# Finding the biaxial strain in the (0001) plane at which HfTaC2 (R-3m) has the wanted mean nearest-neighbour distance

We want to find the biaxial strain in the (0001) plane at which the mean nearest-neighbour distance of HfTaC2 (R-3m) comes to 2.2384 Å, to within 0.0009 Å, using PBE calculations in CP2K. Only the settings -1.5, -1, -0.5 and 0 % are available for runs.

The first run, at 0 %, gives 2.2558 Å. Our current value was too high. Physics helps here: stretching a crystal usually moves its atoms apart. That fixes the side of the next setting, -1 %, and the run there gave 2.2441 Å. The last two runs define a straight line that crosses the target at about -1.49 %. At -1.5 %, the closest setting we can use, the result is 2.2384 Å. This lies close enough to the target value of 2.2384 Å, so no further runs are needed.